**Setting the band gap of GeBi3SbTe7 (P3m1) through the biaxial strain in the (0001) plane**

The band gap of GeBi3SbTe7 (P3m1) is to be brought to 1.014 eV, within 0.020 eV. The required biaxial strain in the (0001) plane is found by runs with GLLB-SC, done in GPAW. A separate method, r2SCAN+rVV10, was used earlier to relax the structures. No settings other than -1.2, 0, +1.2 and +2.4 % can be used for the runs.

At 0 %, a first value of 0.911 eV is obtained.

Too low a value is obtained. One run does not show the direction. A second run is therefore made at +2.4 %, with 0.674 eV.

The last two runs are joined by a straight line. It meets the target at about -1.0 %. At -1.2 %, the nearest setting, 1.019 eV is found.

At -1.2 %, 1.019 eV is obtained. This meets the target of 1.014 eV. In all, three runs were made.